Progress report: pressure and the density of Al3B2AsN6 (P3m1)

This part concerns Al3B2AsN6 (P3m1). Using rev-vdW-DF2 calculations in VASP, I search for the pressure at which its density is 3.939 g/cm³, give or take 0.007 g/cm³. For this question I am limited to the settings 0, 1.5, 3 and 6 GPa, and I cannot place runs between them.

At 0 GPa I get 3.804 g/cm³.

The value so far was too low. Since pressure raises the density, I moved to 1.5 GPa, on the side this points to, and obtained 3.841 g/cm³.

Drawing a straight line through the last two results, I estimate the target at roughly 5.5 GPa. I ran the closest available setting, 6 GPa, and got 3.938 g/cm³.

Since this is within the tolerance, no further runs were needed.